# Finding a suitable band gap among crystals that contain indium

Among 13 crystals that contain indium, we search for one whose band gap equals 0.5 eV to within 0.1 eV. Each candidate is calculated in turn with HSE06 in VASP. The structures used here had previously been relaxed with r2SCAN.

The known mean atomic mass of each candidate is shown below.

```
candidate,mean atomic mass (u)
Ga2In2Sb3P (Cm),96
Sr2TaInO6 (P4/mmm),57
Sc2AlIn3N6 (Pm),45
Al3In2As4P (Imm2),64
LiInS2 (I-42d),46
InNi (CsCl type),87
In4BiSbP2 (Pm),106
In5BN6 (P3m1),56
AlIn3P4 (P-43m),62
YIn3N4 (Pm-3m),61
GaInBP3 (Imm2),48
In2Se2S (Cm),84
Y2Sc5InN8 (C222),39
```

The choice of candidates is guided by earlier results for crystals that contain indium, in which a higher mean atomic mass usually came with a smaller band gap.

The search starts with GaInBP3, whose band gap is found to be 1.2 eV. This is too high, so a crystal with a higher mean atomic mass is chosen next: Al3In2As4P, with a mean atomic mass of 64 u. It gives 1.9 eV. Against the guiding tendency, Al3In2As4P ends up further from the target, a reminder that the mean atomic mass is not all that counts. We carry on. Since the value is too high, we move to a crystal with a higher mean atomic mass, namely Ga2In2Sb3P at 96 u. Its result is 0.5 eV. The search thus ends with this crystal, which matches the target of 0.5 eV within the tolerance. In total it took three runs.